The task is to find which of 14 crystals that contain chlorine has a Debye temperature of 58.06 K, within 4.00 K. The Debye temperature is calculated for one candidate at a time with r2SCAN in the unnamed code. The mean atomic mass is already known for every candidate and is listed below.

| candidate | structure | mean atomic mass (u) |
|---|---|---|
| KAg2Cl3 | Immm | 60 |
| Cs2SnCl6 | Fm-3m | 66 |
| Cu4Br3Cl | P-43m | 66 |
| Rb3Cr2Cl9 | P6_3/mmc | 49 |
| K2InAgCl6 | Fm-3m | 51 |
| KCl | rock salt | 37 |
| Au2BrCl | I4_1md | 127 |
| Cu4BrCl3 | P-43m | 55 |
| Ba4I2BrClF4 | I4mm | 83 |
| CsClO3 | R3m | 43 |
| K2AlAgCl6 | Fm-3m | 43 |
| CuCl | zinc blende | 49 |
| LiAgCl2 | Pmn2_1 | 46 |
| Rb2WCl6 | Fm-3m | 63 |

Among crystals that contain chlorine, a higher mean atomic mass has in earlier results mostly gone with a lower Debye temperature, and the selection is made accordingly. The first calculation, for Cs2SnCl6, yielded 143.25 K. Too high. Following the rule of thumb, Au2BrCl was chosen next for its higher mean atomic mass of 127 u, and it gave 60.03 K. This identifies the crystal in question, and no further candidates were examined.